Screening crystals that contain tin for a target effective electron mass

Among 15 crystals that contain tin, we look for an effective electron mass of 0.237 mₑ, allowing 0.010 mₑ. Candidates are calculated one after another with PBEsol in GPAW. From earlier calculations, the candidates have the following values of band gap.

```
candidate	structure	band gap (eV)
TiSnPb2O6	I4mm	2.40
Si3SnO8	C2/m	3.34
TiGe2SnO6	Fm-3m	1.82
CaCu2SnSe4	I-42m	0.30
SiGeSnO6	P1	2.96
CsRbSnI5F	Imm2	0.50
Sr3ZrSn2O9	Cmmm	2.63
ZrSnPb2O6	Cm	2.48
Si2Ge3SnN8	C2	1.86
TiGe2SnO6	R3m	1.49
NaYSn2O6	P4/mmm	1.60
Mg4ZrSnO8	P2/m	3.54
SnSiO3	cubic perovskite	1.07
Cs4Sn3PbCl12	Im-3m	0.79
GeSn3O8	Immm	0.97
```

Since earlier results for crystals that contain tin mostly pair a larger band gap with a larger effective electron mass, we choose candidates accordingly.

Starting with SiGeSnO6, we obtain an effective electron mass of 0.469 mₑ.

To bring the value down, the search moves to a smaller band gap and takes Si2Ge3SnN8 (1.86 eV), which gives 0.271 mₑ.

The last two results point, on a straight line, to a band gap of about 1.67 eV. The nearest remaining crystal is NaYSn2O6, with 1.60 eV, giving 0.233 mₑ.

This is the crystal we were after, which completes the search.